The task was to determine the strain along [111] under uniaxial stress that brings the transverse strain of ZnO (zinc blende) to −0.5 % within 0.1 %. I used PET-OMat-S in UPET for this. Runs are possible only at the following settings: -3, -1.5, +1.5 and +3 %.

The calculation at −1.5 %, the first of the series, gave 0.4 %.

It is known that a crystal that is stretched in one direction usually shrinks across it. As the value was too high, the next run used +1.5 %, and the result was −0.4 %.

With this result the target is met within the tolerance, after two runs.